For Ba2Ni5Ge4 (C2/m), the biaxial strain in the (010) plane is varied until the strain normal to the plane comes to -0.554 % within 0.100 %. Method: PBEsol, program: VASP 6.6.1. No settings other than -1.6, -0.8, +0.8 and +1.6 % can be run.

A first run at -1.6 % gives 0.995 %.

The value so far is too high. Since a crystal that is stretched in a plane usually gets thinner across it, the next setting was taken on the side this indicates: -0.8 %, which gave 0.499 %.

The last two runs, joined by a straight line, put the target near +0.90 %. At +0.8 %, the nearest available setting, -0.515 % is obtained.

The result lies within the tolerance of the target, so the search was ended after three runs.